## Locating a desired value of density among crystals that contain aluminium

Which of 12 crystals that contain aluminium comes to a density of 11.95 g/cm³, within 0.20 g/cm³, was determined through successive PBEsol+D3(BJ) calculations in GPAW 26.7.0, one candidate per run. The table below gives the known mean atomic mass of every candidate.

```
candidate         structure  mean atomic mass (u)
BaAl4                I4/mmm                    49
Al3Cu            Cu3Au type                    36
ScAl3            Cu3Au type                    31
Al3Cu                P4/mmm                    36
Al2Cu                P4/mmm                    39
AlRu              CsCl type                    64
AlAu              CsCl type                   112
AlCu3                 Fm-3m                    54
TiAl3                  Pmm2                    32
KAlO3      cubic perovskite                    23
AlNi                 P4/mmm                    43
AlNi              CsCl type                    43
```

Among crystals that contain aluminium, a higher mean atomic mass has in earlier results mostly gone with a higher density, which served as a guide in choosing the next candidate.

Starting with Al2Cu, the calculation gives a density of 4.23 g/cm³.

The value being too low, the search turns to AlAu, which has a higher mean atomic mass (112 u). Its calculated value is 11.96 g/cm³.

Its result meets the target of 11.95 g/cm³ within the tolerance, which identifies it as the crystal sought.